### Target minimum direct gap for Al3AsPN (Imm2): scan of strain along [010] under uniaxial stress

The minimum direct gap of Al3AsPN (Imm2) is to reach 1.239 eV within 0.005 eV. The strain along [010] under uniaxial stress needed is found by calculations with HSE06 in VASP 6.6.1. Structures were relaxed beforehand with r2SCAN. Runs are possible only at -1, -0.5, 0, +0.5 and +1 %.

Run 1 at 0 %: 1.213 eV. Too low. One run does not show which way to go, so a second run at -1 %: 1.126 eV.

By a straight line through the last two runs, the target lies at about +0.30 %. Run at +0.5 %, the nearest available: 1.224 eV. The step helped but not enough. Continuing to +1 % gives 1.236 eV. That matches 1.239 eV within tolerance, and the search stops here, after four runs.